### Determination of the biaxial strain in the (001) plane at which Al3AsP2 (C222) attains a specified mean nearest-neighbour distance

For Al3AsP2 (C222), the biaxial strain in the (001) plane is to be found at which the mean nearest-neighbour distance equals 2.3893 Å within 0.0009 Å. Runs are made with PBEsol in GPAW. Runs are limited to the following settings: 0, +0.8, +1.6 and +2.4 %.

The first run, at +2.4 %, gives 2.4076 Å. Because stretching a crystal usually moves its atoms apart, a value that is too high indicates on which side the search should continue. Accordingly, +0.8 % is tried next, and 2.3951 Å is obtained. The last two runs, joined by a straight line, put the target at roughly +0.06 %. The run is made at 0 %, the nearest available setting, and gives 2.3888 Å. The target of 2.3893 Å is thus reached within the tolerance, and the search ends here.